I looked for a crystal among 12 crystals of two elements whose mean nearest-neighbour distance is 2.42 Å, allowing 0.03 Å either way, using LDA in SIESTA on one candidate at a time. Below are the candidates with their known mean atomic mass.

```
candidate           mean atomic mass (u)
InTe (NiAs type)                   121.2
SnO2 (Pbcn)                         50.2
AlCu (Fd-3m)                        45.3
W3Mo2 (Fmmm)                       148.7
GeSn (I-4m2)                        95.7
TaSe2 (P6_3/mmc)                   113.0
W4N3 (I4/mmm)                      111.1
GeTe (zinc blende)                 100.1
SiO2 (I4_1/amd)                     20.0
GaSe (NiAs type)                    74.3
TiMo3 (Immm)                        83.9
FeW3 (Fm-3m)                       151.8
```

Earlier results for crystals of two elements show that those with a higher mean atomic mass mostly have a larger mean nearest-neighbour distance. I use this to guide the choice.

1. For GeSn, the first candidate, I get 2.84 Å.
2. The result is too high. Next is AlCu, whose mean atomic mass is lower at 45.3 u, and it gives 2.56 Å.
3. Drawing a straight line through the two most recent results, the target corresponds to a mean atomic mass of roughly 20.1 u. Of the candidates left, SiO2 (20.0 u) is nearest, and its result is 1.75 Å.

The search did not reach 2.42 Å. Based on what I have computed and on the rule behind the search, the mean atomic mass should be somewhere between 20.0 u and 45.3 u. None of the untested candidates lies in that range. My closest result is 2.56 Å, which I obtained for AlCu.